Adjustment of biaxial strain in the (0001) plane toward a set band gap for SiC (P3m1)

The aim was to find the biaxial strain in the (0001) plane at which the band gap of SiC (P3m1) reached 2.74 eV, within 0.02 eV. Calculations with GLLB-SC in GPAW were used. The geometries came from an earlier relaxation with PBEsol. Runs were possible only at -3.6, -2.4, -1.2 and 0 %.

Run 1 was made at 0 % and gave 3.10 eV. An initial value above the target, obtained at the limit of the range, left settings on only one side to try. Next was -1.2 %: 3.01 eV. Since the last step had not gone far enough, the search continued to -2.4 %, which gave 2.89 eV. From a straight line through the last two points, the target lay at about -3.9 %. A run at the nearest available setting, -3.6 %, returned 2.74 eV. As this lay within the tolerance, the search stopped here, having used four runs.

The table below records every run from this study in the order it was carried out.

| strain (%) | band gap (eV) |
|---|---|
| 0 | 3.10 |
| -1.2 | 3.01 |
| -2.4 | 2.89 |
| -3.6 | 2.74 |